At which strain along [010] under uniaxial stress does the volume per atom of GaInSeS2 (Cmc2_1) come to 22.32 Å³, within 0.02 Å³? Calculations with HSE06+D3(BJ) in the unnamed code answer this. Calculations can be run only at the following settings: -2.25, -1.5, -0.75 and 0 %.

The first run, at 0 %, gives 22.42 Å³.

With the result too high, the choice of the next setting follows from the fact that stretching a crystal usually gives it more volume. Running −0.75 % gives 22.31 Å³.

This meets the tolerance, and no further runs are needed.